# Finding the biaxial strain in the (001) plane that gives TaNb3 (Fm-3m) a chosen Fermi velocity

Calculations with LDA in VASP 6.6.1 are used to find the biaxial strain in the (001) plane at which the Fermi velocity of TaNb3 (Fm-3m) comes to 5.21 ×10⁵ m/s, within 0.02 ×10⁵ m/s. All structures used here had first been relaxed with PBEsol. Only the settings -2, -1, 0, +1 and +2 % are available for runs.

The result of the first run, at 0 %, is 5.34 ×10⁵ m/s. The value is above the target, and a single run does not show which way to go. A second run at -2 % gives 5.38 ×10⁵ m/s. Going in the other direction, the next run at +1 % gives 5.28 ×10⁵ m/s. A linear estimate from the last two results places the target near +3.1 %, so the next run is at +2 %, the closest setting. It gives 5.17 ×10⁵ m/s. Since the results for +1 % and +2 % bracket 5.21 ×10⁵ m/s but neither is within the tolerance, no available setting meets the target. The closest result, 5.17 ×10⁵ m/s, comes from +2 %. A linear estimate between the two puts the target at approximately +1.6 %.